# Finding a crystal with a given density among crystals of three elements

Which of 10 crystals of three elements has a density of 6.491 g/cm³, within 0.100 g/cm³? To answer this, MACE-MPA-0 calculations are run in MACE on one candidate after another. The following table gives the mean atomic mass of each candidate, which is known beforehand.

| candidate | mean atomic mass (u) |
|---|---|
| Al2Cu3Ru3 (R-3m) | 68.48 |
| Zn2Cd3O5 (R-3m) | 54.80 |
| Fe3Co4Pt (Cmmm) | 74.79 |
| TiTeO (P3m1) | 63.82 |
| GaInAs2 (P4/mmm) | 83.60 |
| ReMoS6 (P4/m) | 59.32 |
| Ti5SnN8 (R-3m) | 33.58 |
| Ti3CoSi4 (Pm) | 39.36 |
| TaNbO5 (Pm) | 50.55 |
| Ge2SnPb (R3m) | 117.79 |

Among crystals of three elements, earlier results show that those with a higher mean atomic mass mostly also have a higher density. This trend guided the choice of candidates. The first candidate is TaNbO5, and its density comes out as 5.805 g/cm³. The value falls short of the target, and the search therefore moves to a higher mean atomic mass. For ReMoS6, with a mean atomic mass of 59.32 u, the result is 4.686 g/cm³. The calculation for ReMoS6 departs from the expected trend and moves away from the target. This indicates that other factors besides the mean atomic mass play a part. The search continues with the remaining candidates. With the result too low, GaInAs2 is chosen next for its higher mean atomic mass of 83.60 u. It gives 6.478 g/cm³. With this result the search is complete: this crystal is the one that was looked for, and it took three runs to find it.